**Setting the band gap of ScN (rock salt) through the share of Sc replaced by Al**

Here is the question. At which share of Sc replaced by Al does the band gap of ScN (rock salt) reach 5.54 eV, within 0.30 eV? We answer it with r2SCAN calculations in Quantum ESPRESSO. The geometries were fixed in advance. They had been relaxed with PBEsol. The catch is that runs exist for 0, 25, 50, 75 and 100 % and for nothing in between.

First try: 0 %. That gives 0.32 eV. At the extreme setting used first, the computed value is too low. The remaining settings lie on a single side, and 50 % is taken next. It gives 1.15 eV. We moved toward the target but stopped short. The next run is at 100 %, further on. That gives 5.44 eV. This is close enough to 5.54 eV. We are done, after three runs.

Here are all the runs from above, in the order they were made.

| share replaced (%) | band gap (eV) |
|---|---|
| 0 | 0.32 |
| 50 | 1.15 |
| 100 | 5.44 |